**Searching crystals that contain ruthenium for a given density of states near the Fermi level**

Among 12 crystals that contain ruthenium, I looked for one with a density of states near the Fermi level of 0.330 states/eV per atom, give or take 0.030 states/eV per atom. Each candidate was calculated separately with r2SCAN in the unnamed plane-wave code.

These are the mean nearest-neighbour distance values from earlier calculations, one per candidate:

| candidate | structure | mean nearest-neighbour distance (Å) |
|---|---|---|
| TiNbRu2 | P4/mmm | 2.6696 |
| LaRu2Si2 | I4/mmm | 2.5551 |
| NbRuO4 | I-4m2 | 1.9974 |
| VRu3 | P6_3/mmc | 2.6121 |
| CuPtIrRu | P3m1 | 2.6281 |
| Ru2AsSe | Pmm2 | 2.4768 |
| LaRu2 | P6/mmm | 2.7021 |
| HfRuWC | P-6m2 | 2.3144 |
| TiAl6Ru3 | Amm2 | 2.5668 |
| IrRu | WC type | 2.6697 |
| TaRuN | P4/nmm | 2.1335 |
| Ru3Si2 | P-3m1 | 2.4214 |

Earlier results for crystals that contain ruthenium show that a larger mean nearest-neighbour distance mostly goes with a higher density of states near the Fermi level, so that's a useful guide for picking the next candidate. The first candidate is TiNbRu2, and its density of states near the Fermi level comes out at 0.690 states/eV per atom. Since the result is above the target, I picked a crystal with a smaller mean nearest-neighbour distance, Ru3Si2 with 2.4214 Å, and got 0.999 states/eV per atom. Ru3Si2 went in the opposite direction to what the mean nearest-neighbour distance suggested, so the mean nearest-neighbour distance is only a rough guide. Since the result is above the target, I picked a crystal with a smaller mean nearest-neighbour distance, NbRuO4 with 1.9974 Å, and got 0.315 states/eV per atom. This one meets the target of 0.330 states/eV per atom, so the search ends here after three runs.